Here the search runs over 14 crystals that contain tellurium, seeking a band gap of 1.80 eV within 0.10 eV. We compute one candidate at a time, with HISS in the unnamed code. Note for reference: the atomic positions and cells were relaxed with r2SCAN before these calculations were run. We already have the mean atomic mass for all candidates. These values are listed here.

```
candidate   structure  mean atomic mass (u)
Pt4GeTe5         R-3m                 149.1
Zn4Te3Se        P-4m2                  90.4
BaNa2SiTe4      I-42m                  90.2
Cu2GeTe3         Imm2                  97.1
ZnCdTe2          P3m1                 108.2
HgSnPb2Te4       P2/m                 155.5
Mg4Te3Se        P-4m2                  69.9
ZnSnPb2Te4       P2/m                 138.6
Mg3ZnTe4        P-43m                  81.1
Cu3SbTe4        I-42m                 102.8
PbTe        NiAs type                 167.4
Cd3Te2Se         Imm2                 111.9
MgPb2Te2Se     I4/mmm                 128.8
Cd4Te3Se        P-4m2                 113.9
```

The choice is guided by what earlier results show for crystals that contain tellurium, namely that a higher mean atomic mass mostly comes with a smaller band gap.

The first candidate is MgPb2Te2Se, with a band gap of 1.29 eV. The result lies below the target. We therefore move to Cd4Te3Se, with a lower mean atomic mass of 113.9 u, and obtain 1.74 eV. Since the result lies within the tolerance, this is the crystal sought and no further candidates need checking.